Tuning the lattice thermal conductivity at 300 K of LiSiBO4 (I-4) by pressure

The question is at which pressure the lattice thermal conductivity at 300 K of LiSiBO4 (I-4) reaches 25.00 W/(m K), within 0.60 W/(m K). I answer it with PBEsol calculations in VASP. The protocol allows runs at 0, 5, 10 and 15 GPa and at no other settings.

The first run, at 5 GPa, gives 32.10 W/(m K). This is too high. With only one run, I cannot tell which way to go, so I try 15 GPa next. It gives 36.71 W/(m K). That was the wrong direction. Next I take 0 GPa, on the other side, with a result of 24.96 W/(m K). This is within the tolerance, so I stop here. Interpolating the results, exactly 25.00 W/(m K) corresponds to about 0.03 GPa.